Out of 16 crystals of space group C222, I wanted one whose maximum zone-centre phonon frequency without LO shift came to 166 cm⁻¹ within 10 cm⁻¹. I ran PET-OMat-S calculations in UPET 0.3.1, one candidate after another. The table below lists the bulk modulus of each candidate, taken from earlier calculations.

<table>
<tr><th>candidate</th><th>bulk modulus (GPa)</th></tr>
<tr><td>NiCu2Ir2Ru3</td><td>241.24</td></tr>
<tr><td>TaV2Ge6</td><td>140.99</td></tr>
<tr><td>AlGa5As6</td><td>60.49</td></tr>
<tr><td>NiAgSn8</td><td>44.60</td></tr>
<tr><td>Ta2WSi6</td><td>194.59</td></tr>
<tr><td>Mg3Te2Se</td><td>41.94</td></tr>
<tr><td>ZrHfTi2Si8</td><td>128.62</td></tr>
<tr><td>In2SbP</td><td>54.63</td></tr>
<tr><td>Nb2VSi6</td><td>171.07</td></tr>
<tr><td>Zr2CoNi2RuSi4</td><td>171.53</td></tr>
<tr><td>ZnCoSn8</td><td>48.11</td></tr>
<tr><td>V2Zn5In</td><td>73.19</td></tr>
<tr><td>NbW2Si6</td><td>201.32</td></tr>
<tr><td>AgAuSn8</td><td>49.21</td></tr>
<tr><td>HfTa2VO8</td><td>153.28</td></tr>
<tr><td>NiCu2Ru3Mo2</td><td>233.68</td></tr>
</table>

Among crystals of space group C222, earlier results showed bulk modulus and maximum zone-centre phonon frequency without LO shift mostly rising together: a higher bulk modulus usually meant a higher maximum zone-centre phonon frequency without LO shift. This guided the choice.

My first pick was Nb2VSi6, with a result of 416 cm⁻¹. The result was above the target, so the next candidate needed a lower bulk modulus. I chose V2Zn5In (73.19 GPa), which gave 221 cm⁻¹. From a linear estimate based on the last two results, the target corresponded to a bulk modulus of roughly 45.58 GPa. The closest remaining candidate was NiAgSn8, at 44.60 GPa, which gave 167 cm⁻¹. The result was within the tolerance, so the search among the crystals ended here after three runs.